# A survey of films with (11-20) faces for a chosen ionisation energy

Our goal is an ionisation energy of 4.73 eV, within 0.07 eV, and the candidates are 12 films with (11-20) faces. Each is calculated separately with HSE06 using VASP. Before these calculations, the crystal structures had been relaxed with a different method, namely PBE.

The table below lists, for each candidate, the band gap obtained in earlier calculations.

| candidate | crystal structure | film | band gap (eV) |
|---|---|---|---|
| GaInAsP(11-20) | R3m | 4.1 Å | 2.5 |
| Si3Sn(11-20) | P3m1 | 12.2 Å, H-capped | 1.4 |
| Cs2O(11-20) | R-3m | 4.3 Å | 1.5 |
| ZnBeO2(11-20) | P3m1 | 5.9 Å | 4.2 |
| Si(11-20) | R-3 | 16.5 Å, H-capped | 0.8 |
| In2SbAs(11-20) | R3m | 9.1 Å | 1.2 |
| AlGaSbP(11-20) | P3m1 | 4.1 Å | 2.3 |
| ZnGeN2(11-20) | R3m | 4.8 Å | 1.5 |
| Cd2SeS(11-20) | R3m | 8.6 Å | 2.4 |
| InSb(11-20) | wurtzite | 11.7 Å | 1.2 |
| Mg2GeSe3(11-20) | P-3m1 | 7.9 Å | 1.9 |
| SiGeSn3C3(11-20) | R3m | 3.6 Å | 0.5 |

Among films with (11-20) faces, a larger band gap has mostly gone together with a higher ionisation energy in earlier results, and the search uses this to decide which candidate to try.

1. The search begins with InSb(11-20), which yields 5.05 eV.
2. Because the last value is too high, the next candidate should have a smaller band gap. Si(11-20), at 0.8 eV, is chosen and yields 4.68 eV.

With that, the search is over, since this crystal matches the target within the tolerance after two runs.